The thickness of a film with (110) faces is sought at which the minimum direct gap of BaTe (rock salt) reaches 1.232 eV, within 0.020 eV. This is answered by calculations with PBE in VASP 6.6.1. Runs are possible only at 7.5, 12.5, 17.5 and 22.6 Å.

At 22.6 Å, a first value of 1.318 eV is obtained. Too high a value was returned by the first run. That run had been made at an extreme setting. For this reason the remaining candidates all lie on one side, and 12.5 Å is taken next. The result is 1.239 eV. With this, the tolerance is met after two runs. No further runs are made.